Which of the 12 films with (11-20) faces has an ionisation energy within 0.10 eV of 3.71 eV? I calculated the candidates in turn with HSE06, using the unnamed code. The crystal structures had been relaxed with PBEsol before these calculations.

Listed here is the band gap of each candidate, as obtained in earlier calculations.

```
candidate          crystal structure                    film  band gap (eV)
La2MgHfSO5(11-20)                  –  11 Å, S at the surface          4.229
ScZnInO4(11-20)                  R3m                   8.5 Å          3.437
CoAgO2(11-20)               P6_3/mmc                   7.1 Å          1.806
Y2ScGaN4(11-20)                  R3m                   4.9 Å          1.651
ZnHgSeS(11-20)                  P3m1                   6.1 Å          2.514
Zr2AuIrSn2(11-20)                R3m                   9.0 Å          0.156
K2ZnCdBi2(11-20)               P-6m2                   7.2 Å          0.770
HfTiCo2Sb2(11-20)                R3m                   8.4 Å          0.755
La2MgHfO6(11-20)                   –  11 Å, O at the surface          5.180
Gd2O3(11-20)                   P-3m1                   7.4 Å          3.679
ZnHgTeSe(11-20)                  R3m                   4.3 Å          2.412
Mg2ZnO3(11-20)                 P-3m1                   6.0 Å          2.835
```

Among films with (11-20) faces, a larger band gap has generally gone together with a higher ionisation energy in earlier results. The selection here is guided accordingly.

1. The calculation for La2MgHfO6(11-20), the first candidate, gives 6.72 eV.
2. Since the result is above the target, I chose a crystal with a smaller band gap, namely Y2ScGaN4(11-20) (1.651 eV), which gave 3.75 eV.

This is the crystal in question, and the search ends after two runs.